**Finding the share of In replaced by Al at which Ga2In3P5 (I-4m2) reaches a chosen density**

The question here is at which share of In replaced by Al the density of Ga2In3P5 (I-4m2) reaches 4.12 g/cm³, within 0.08 g/cm³. Calculations with PET-OMAD-S in UPET answer it. Keep in mind that we can only run the calculations at 0, 33.3, 66.7 and 100 %, so the answer has to be one of those settings.

At 0 %, the starting point, the result is 4.57 g/cm³. Starting at an extreme setting has a useful consequence here: the value was too high, so every remaining candidate lies on the same side. The next run used 33.3 % and returned 4.12 g/cm³. This result is within the tolerance, which ends the search.